**Picking out one of the crystals of space group R-3 by its volume per atom**

We have 11 crystals of space group R-3 and want one whose volume per atom is 14.085 Å³, plus or minus 0.500 Å³. One candidate at a time, we calculate it with PBE in Quantum ESPRESSO. The table gives the mean atomic mass for each candidate, which we have already.

<table>
<tr><th>candidate</th><th>mean atomic mass (u)</th></tr>
<tr><td>Na2PtO6</td><td>37.45</td></tr>
<tr><td>MgCoO3</td><td>26.25</td></tr>
<tr><td>Li6TeO6</td><td>20.40</td></tr>
<tr><td>Li2IrOsO6</td><td>49.23</td></tr>
<tr><td>La2WO6</td><td>61.96</td></tr>
<tr><td>Sc4ZrTi2O12</td><td>29.41</td></tr>
<tr><td>C</td><td>12.01</td></tr>
<tr><td>Al3InO6</td><td>29.18</td></tr>
<tr><td>CaPdCl6</td><td>44.90</td></tr>
<tr><td>MoSnH2O6</td><td>31.27</td></tr>
<tr><td>CaLa2TiO6</td><td>46.18</td></tr>
</table>

For crystals of space group R-3, the mean atomic mass and the volume per atom have mostly risen together in earlier results: a higher mean atomic mass, a larger volume per atom. That tells us where to look next. Let's begin with La2WO6. Its volume per atom is 20.610 Å³. Since that's too high, we look for a lower mean atomic mass. For CaLa2TiO6 the mean atomic mass is 46.18 u, and the result is 13.934 Å³. Since the result is within the tolerance of the target value, this is the crystal we wanted.